**Selecting one of the crystals that contain aluminium by its effective electron mass**

To find which of 14 crystals that contain aluminium has an effective electron mass of 0.25 mₑ within 0.03 mₑ, candidates are calculated one at a time with MS2 in VASP 6.6.1.

The table below lists the minimum direct gap of every candidate, taken from earlier calculations.

| candidate | structure | minimum direct gap (eV) |
|---|---|---|
| YSc3AlN5 | Cm | 1.55 |
| Al2BSb2As | P3m1 | 0.42 |
| ScAlP2 | P3m1 | 2.12 |
| Sc2AlBiO6 | R3 | 2.78 |
| Y2ScAl2N5 | R3m | 2.70 |
| Sc2AlInO6 | R3 | 4.22 |
| ScAl2Ga2N5 | R3m | 2.67 |
| AlN | wurtzite | 4.65 |
| GaAlP2 | P3m1 | 2.17 |
| Al3Ga2Sb4As | Imm2 | 0.87 |
| Sc2AlGaO6 | R3 | 4.91 |
| Sc3AlGaN5 | Cm | 1.79 |
| YAlO3 | cubic perovskite | 3.84 |
| Sc3AlInN5 | R3m | 1.97 |

Earlier results for crystals that contain aluminium show that those with a larger minimum direct gap mostly have a larger effective electron mass. This guides the choice of the next candidate.

First, YAlO3 is calculated. Its effective electron mass is 0.46 mₑ. The result is above the target. The next candidate, Sc2AlBiO6, has a smaller minimum direct gap of 2.78 eV and gives 0.84 mₑ. This step, to Sc2AlBiO6, went against the rule of thumb and away from the target. The minimum direct gap is therefore not everything, and the search continues. To bring the value down, a crystal with a smaller minimum direct gap is chosen: YSc3AlN5, at 1.55 eV. It gives 0.28 mₑ. This is the crystal the search was looking for, found after three runs.